Goal: find the biaxial strain in its plane at which MoO3 (single layer) has an electron affinity of 6.64 eV, give or take 0.02 eV. Method: PBE in SIESTA. The settings we could run are -1.6, -0.8, 0, +0.8 and +1.6 %. Nothing in between was computed.

The first calculation, at -1.6 %, gives 6.80 eV. First run: an extreme setting, and the value is too high. There is nothing further out in that direction, so the search moves the other way. 0 % gives 6.63 eV. Close enough to the target of 6.64 eV. Done after two runs.